**A search over biaxial strain in the (10-10) plane for a target volume per atom in Ta5N6 (P6_3/mcm)**

Aim of this experiment: find the biaxial strain in the (10-10) plane that brings the volume per atom of Ta5N6 (P6_3/mcm) to 11.418 Å³ (tolerance 0.030 Å³). Method: MACE-MPA-0, as implemented in MACE 0.3.16. Keep in mind that calculations are possible at 0, +1.5, +3 and +4.5 % and at no other settings.

The first run, at 0 %, gives 11.199 Å³. Known from physics: stretching a crystal usually gives it more volume. With the current value too low, the search moves to +1.5 % and obtains 11.421 Å³. The target is reached within the tolerance after two runs, and the search is complete. Between the runs, an interpolation puts the exact target of 11.418 Å³ near +1.48 %.